# Finding the pressure that gives Si3Ge (R3m) the wanted volume per atom

We look for the pressure that brings the volume per atom of Si3Ge (R3m) to 22.28 Å³, to within 0.02 Å³, calculating with GFN1-xTB in tblite. The settings available for the runs were 0, 0.5, 1 and 1.5 GPa, and no others.

The first run, at 0 GPa, gives 22.53 Å³. The value so far is too high. Since pressure lowers the volume per atom, the next setting should lie on the side that corrects this, so we try 0.5 GPa, which gives 22.39 Å³. A linear estimate from the last two runs puts the target near 0.89 GPa, so we run at 1 GPa, the closest setting available, and get 22.27 Å³. With this result inside the tolerance, we can stop the search.